For Cs2Se (P6_3/mmc), the lattice parameter c depends on the pressure. The aim is to find the setting that gives 7.681 Å within a tolerance of 0.030 Å, and PBE calculations in GPAW are used for this. It is assumed that runs are possible at 0, 0.5, 1 and 2 GPa and at no other settings.

First, the calculation is carried out at 0 GPa. The result is 8.210 Å. The next setting is fixed by the observation that pressure usually shortens the lattice parameters. As the present value is too high, the run is made at 1 GPa. It gives 7.875 Å. From a linear estimate based on the last two results, the target should be reached near 1.58 GPa. The run is therefore made at 2 GPa, the closest setting available, and 7.664 Å is obtained. The required value, 7.681 Å, is reproduced within the tolerance, and the search is concluded.